**Screening crystals of space group R3 that contain oxygen by mean nearest-neighbour distance**

We search 9 crystals of space group R3 that contain oxygen for a mean nearest-neighbour distance of 1.988 Å, within 0.004 Å, using PBE calculations in VASP, one candidate after another. For every candidate, the mean atomic mass is already available:

```
candidate   mean atomic mass (u)
LuScAl2O6                     37
AlGa3O6                       33
ScGa2BiO6                     49
MgTiGeSnO6                    36
CdCuGe2O6                     42
NaLiMgC2O6                    16
LaFe2SbO6                     47
LuGaIn2O6                     57
FeNi2TeO6                     40
```

Earlier results for crystals of space group R3 that contain oxygen show that those with a higher mean atomic mass mostly have a larger mean nearest-neighbour distance, and this guides the choice. Starting with ScGa2BiO6, the result is 2.022 Å. That is too high, so the next candidate should have a lower mean atomic mass: LaFe2SbO6, with 47 u. It gives 2.008 Å. Too high. A lower mean atomic mass is needed, so CdCuGe2O6 (42 u) is next, giving 1.955 Å. The search ends here with no crystal found. The results and the guiding rule indicate that reaching the target of 1.988 Å would need a mean atomic mass between 42 u and 47 u. None of the remaining candidates has a mean atomic mass in that interval. Closest was LaFe2SbO6, at 2.008 Å.